Adjusting biaxial strain in the (001) plane to obtain a given band gap for Mg3BN3 (P4/mmm)

At which biaxial strain in the (001) plane does the band gap of Mg3BN3 (P4/mmm) come to 1.098 eV, within 0.020 eV? I settle this with TPSSh calculations in VASP. The crystal structures were relaxed beforehand with r2SCAN. I can run the calculations only at the following settings: -2, -1, 0, +1 and +2 %.

I begin with a run at 0 % and obtain 0.894 eV. The value is too low, but I do not yet know the direction. At +2 %, I obtain 0.695 eV.

I estimate the target at about -2.1 % with a straight line through the previous two runs. Running at -2 %, the nearest setting, I obtain 1.106 eV. With 1.106 eV at -2 %, the target of 1.098 eV is met. I needed three runs.